Calculations with PET-OMat-S in UPET were used to determine the biaxial strain in the (0001) plane at which Si3Ge (R3m) attains a strain normal to the plane of -1.003 %, within 0.100 %. Within this study, runs can be made at -3, -1.5, +1.5 and +3 % and at no other setting.

The first run, at -3 %, gives 1.294 %. At this stage the result was too high. It is known that a crystal that is stretched in a plane usually gets thinner across it, so -1.5 % was chosen next, giving 0.621 %. From a straight line through the two most recent points, the target lies at roughly +2.1 %. At +1.5 %, the closest setting available, we obtain -0.509 %. Linear estimation from the last two results places the target near +2.8 %, so we ran +3 %, which yields -1.028 %. The result agrees with the target of -1.003 % within the tolerance, so the search stopped here.

All calculations from this search appear in the following table, in the order in which they were run.

```
strain (%)  normal strain (%)
-3                      1.294
-1.5                    0.621
1.5                    -0.509
3                      -1.028
```